Screening crystals with the rock-salt structure for a given Fermi velocity

The aim is to find, among 9 crystals with the rock-salt structure, one with a Fermi velocity of 4.1 ×10⁵ m/s, within 0.2 ×10⁵ m/s. Candidates are calculated one after the other with PW91 in FLEUR. The geometries had been relaxed with PBE before the present calculations. The mean atomic mass of every candidate is already known and is listed below.

```
candidate  mean atomic mass (u)
TiN                        30.9
TaC                        96.5
BiSe                      144.0
NiH                        29.9
ZrC                        51.6
FeN                        34.9
NbC                        52.5
HfN                        96.2
YSe                        83.9
```

Among crystals with the rock-salt structure, a higher mean atomic mass has mostly gone with a higher Fermi velocity in earlier results. The search uses this as a guide.

1. Run 1: BiSe, with a Fermi velocity of 9.4 ×10⁵ m/s.
2. The result exceeds the target. Next comes NbC, whose mean atomic mass is lower at 52.5 u. Result: 8.0 ×10⁵ m/s.
3. Since the value is above the target, the search moves to a lower mean atomic mass. NiH, at 29.9 u, yields 4.1 ×10⁵ m/s.

This matches 4.1 ×10⁵ m/s within the tolerance. The search ends here.